At what strain along [1-100] under uniaxial stress does the uniaxial stress of ZnS (R3m) reach -0.659 GPa, within 0.080 GPa? Calculations with SevenNet-0 in SevenNet were used to find out. Bear in mind that we can only look at -1, -0.5, +0.5 and +1 %, since those are the settings for which runs can be done here.

At +0.5 %, the starting point, the result is 0.429 GPa. The value so far is too high. Since more stretching needs more tensile stress, the next setting to try is -1 %, which gives -0.851 GPa. The target lies between the results at -1 % and +0.5 %, so the next run is at -0.5 %, between the two. It gives -0.429 GPa. No setting reaches the target within the tolerance. The target of -0.659 GPa lies between the results for -1 % and -0.5 %, which are neighbours, but neither is close enough. The nearer one is -1 %, with -0.851 GPa. A straight line between the two results would hit the target at about -0.77 %.